**Adjusting biaxial strain in the (100) plane to reach a target minimum direct gap for Ga3AlN4 (Cm)**

This section describes a search for the biaxial strain in the (100) plane at which the calculated minimum direct gap of Ga3AlN4 (Cm) equals 1.84 eV within 0.02 eV. All runs used PBE as implemented in ABINIT 10.8.3. Runs are available at 0, +1, +2 and +3 % and at no other settings.

We began at 0 %, which yields 2.25 eV. Since the first run was made at an extreme setting and the value obtained was too high, the remaining settings all lie on one side. Of these, +1 % is the next, and it gives 2.14 eV.

A straight line through the last two runs reaches the target at about +3.7 %. The nearest available setting is +3 %, which gives 1.84 eV. With the target of 1.84 eV now matched within the tolerance, the search ends after three runs.